## Share of As replaced by Sb as a means to set the lattice parameter c of AlGa3In2As6 (Cm)

We determine, with MACE-MPA-0+D3(BJ) in MACE, the share of As replaced by Sb at which AlGa3In2As6 (Cm) attains a lattice parameter c of 7.2019 Å to within 0.0200 Å. The accessible settings are restricted to 0, 33.3, 50, 83.3 and 100 %.

At 0 %, the result is 6.7636 Å. The opening run at an extreme setting came out too low, which leaves settings on one side only. At 50 %, the value is 6.9926 Å. A linear estimate from the last two runs points to about 96 %. We run the nearest setting, 100 %, and obtain 7.2064 Å. This is within tolerance of the target, and no further runs are needed.